**Adjusting the minimum direct gap of SiGe (zinc blende) by thickness of a hydrogen-capped film with (110) faces**

For SiGe (zinc blende), the task is to locate the thickness of a hydrogen-capped film with (110) faces that gives a minimum direct gap of 1.3 eV, with a tolerance of 0.1 eV. The runs are done with PBE in SIESTA 5.4.2. Before these calculations, the structures were relaxed with a different method, PBEsol. It is worth keeping in mind that the runs are limited to a fixed set of settings, namely 3.9, 7.8, 11.7 and 15.7 Å.

We start at 11.7 Å and obtain 1.0 eV. The result is too low, but from one point we cannot yet see the direction. A second run at 7.8 Å gives 1.3 eV. The result therefore meets the target of 1.3 eV within the tolerance, and we end the search.